NbMn2Al (Heusler): vary biaxial strain in the (001) plane until the volume per atom is 13.66 Å³ (tolerance 0.01 Å³). Calculated with SevenNet-0 using SevenNet. Runs are available only at -0.5, 0, +0.5 and +1 %.

Run 1, at +0.5 %: 13.59 Å³.

The result is too low, and stretching a crystal usually gives it more volume. That points to +1 %, which was run next and gives 13.66 Å³. This is within the tolerance around the target of 13.66 Å³, so the search ends here after two runs.